Problem: at which strain along [1-100] under uniaxial stress does the uniaxial stress of Co3NiSi4 (R3) reach -9.010 GPa, within 0.800 GPa? Calculations with PBE in VASP 6.6.1 answer this. Admissible settings: -3, -1.5, +1.5 and +3 %. No intermediate values can be computed.

Starting at +3 % gives 7.569 GPa. The current result is too high. It is known that more stretching needs more tensile stress. The search therefore moves to -1.5 %, which yields -4.451 GPa. Fitting a straight line to the last two runs gives roughly -3.2 %. The closest setting is -3 %, where the value is -9.297 GPa. This meets the target -9.010 GPa within the tolerance. The search ends, having taken three runs.